The aim was to find, among 10 crystals that contain nitrogen, a crystal whose Young's modulus equals 304.4 GPa to within 10.0 GPa. Each candidate was calculated in turn using PET-MAD-S 1.6 in UPET 0.3.1. Values of formation energy for each candidate, taken from earlier calculations, are listed below.

| candidate | formation energy (eV/atom) |
|---|---|
| Ta2WN3 (P-6m2) | -0.934 |
| ZrTaNb2N4 (P-6m2) | -1.479 |
| ZrCuN2 (P3m1) | -0.774 |
| ZrHf2NbN4 (Cmmm) | -1.742 |
| GaIn4As2N3 (R3m) | -0.004 |
| Al5Ga3As4N4 (Cm) | -0.287 |
| ScAl2GaN4 (R-3m) | -1.312 |
| Y2Sc4InN7 (R3m) | -1.796 |
| Al2Ga3InAs4N2 (Cm) | -0.464 |
| ZrZnN2 (P3m1) | -1.174 |

Earlier data for crystals that contain nitrogen suggest that the formation energy and the Young's modulus vary in opposite directions: where the formation energy is higher, the Young's modulus is mostly lower. The choice of candidates followed this pattern.

The first candidate, Al5Ga3As4N4, gave a Young's modulus of 96.9 GPa.

The result lies below the target. The next candidate, ZrZnN2, has a lower formation energy (-1.174 eV/atom) and gave 234.1 GPa.

A straight line through the last two results places the target at a formation energy of about -1.628 eV/atom. Of the remaining candidates, ZrHf2NbN4 (-1.742 eV/atom) comes closest, and it gave 283.9 GPa.

Since the value was too low, Y2Sc4InN7 was calculated next, its formation energy of -1.796 eV/atom being lower. The result was 309.8 GPa.

This crystal thus satisfies the target of 304.4 GPa and concludes the search.